For CuCSN (R3m), the share of Cu replaced by Cd that gives a lattice parameter a of 3.7816 Å, within 0.0100 Å, is sought here with r2SCAN in the unnamed plane-wave code. The accessible settings are limited to 0, 6.25, 12.5 and 25 %, and no intermediate values can be run.

The first run, at 25 %, gives 4.0249 Å. With the first run at the end of the available range and its result too high, all remaining candidates lie on one side. 6.25 % is tried next and gives 3.8520 Å. Right direction, but not far enough yet. At 0 %, further along, the result is 3.7878 Å. Here the result falls within the tolerance, which concludes the search.

For reference, the complete set of runs is collected here in the order they were made.

```
share replaced (%),a (Å)
25,4.0249
6.25,3.8520
0,3.7878
```